# Search over the share of Cd replaced by Hg for a desired lattice parameter b of Cd3TeSeS (Imm2)

We want to find the share of Cd replaced by Hg at which Cd3TeSeS (Imm2) has a lattice parameter b of 4.3039 Å, allowing a tolerance of 0.0004 Å. The calculations use Stillinger-Weber in LAMMPS. The calculations are restricted to the following settings: 0, 33.3, 66.7, 83.3 and 100 %.

At 100 %, the starting point, the result is 4.3162 Å. The starting setting was at one end of the range, and the value it produced is too high. This leaves only settings on one side to try. We therefore continue with 83.3 %, which yields 4.3104 Å. Drawing a straight line through the two most recent points gives roughly 65 % for the target. The closest setting we can use is 66.7 %, and it yields 4.3049 Å. The direction was right and the step too short. A run further on, at 0 %, gives 4.3020 Å. Based on a linear estimate through the last two runs, the target should lie at about 44 %. At 33.3 %, the nearest available setting, the result is 4.3040 Å. This is within the tolerance, and the search ends with five runs in total.